The question was at which biaxial strain in the (0001) plane the density of MgNi2Te3 (P6_322) comes to 7.30 g/cm³, within 0.01 g/cm³. I answered it by calculations with PBEsol in VASP. Please keep in mind that the runs are restricted to -1.6, -0.8, 0, +0.8 and +1.6 %.

I began at 0 %, which gave 7.21 g/cm³.

It is known that stretching a crystal usually lowers its density. As the value was too low, the next run used -0.8 %, and the result was 7.25 g/cm³.

Drawing a straight line through the last two results, one arrives at about -1.80 %. The closest setting available is -1.6 %, and it gave 7.29 g/cm³.

As this is within the tolerance, no further runs were needed. The search took three runs in total.